Tuning the maximum zone-centre phonon frequency without LO shift of SiC (wurtzite) by pressure

The aim is to find the pressure at which the maximum zone-centre phonon frequency without LO shift of SiC (wurtzite) reaches 847.4 cm⁻¹, within 1.0 cm⁻¹. This is determined by calculations with PET-MAD-S 1.6+D3(BJ) in UPET. Runs are restricted to the settings 0, 1.5, 3 and 6 GPa.

Starting at 0 GPa, the calculation gives 835.3 cm⁻¹. The value from the first run was too low, and that run already used an extreme setting. So the search can only go one way. 3 GPa comes next and gives 846.8 cm⁻¹. This result lies within the tolerance, and the search ended.